**Finding the strain along [100] under uniaxial stress that gives Ga5Sb4As (Imm2) a chosen uniaxial stress**

For Ga5Sb4As (Imm2), the question is which strain along [100] under uniaxial stress gives a uniaxial stress of −1.016 GPa, with a tolerance of 0.100 GPa. The runs use MACE-MPA-0 in MACE 0.3.16. Calculations are available only at -1.5, -0.75, +0.75 and +1.5 %.

A first run at −0.75 % yields −0.516 GPa.

So far the value is too high. It is known that more stretching needs more tensile stress, and this points to −1.5 % as the next setting. The calculation there gives −1.041 GPa.

The target is reached within the tolerance, and the search finishes here.